# Finding the pressure that gives TaGeSnC (P3m1) a target volume per atom

We search for the pressure at which the volume per atom of TaGeSnC (P3m1) reaches 17.8 Å³ within 0.1 Å³, computing each run with PBEsol in GPAW 26.7.0. We restrict the calculations to the settings 0, 2, 4 and 6 GPa, since the setup admits no others.

We start at 4 GPa and obtain 18.2 Å³. So far the value is too high. We know that pressure lowers the volume per atom. The next run therefore uses 6 GPa and returns 17.9 Å³. This is close enough to the target of 17.8 Å³, and the protocol ends after two runs.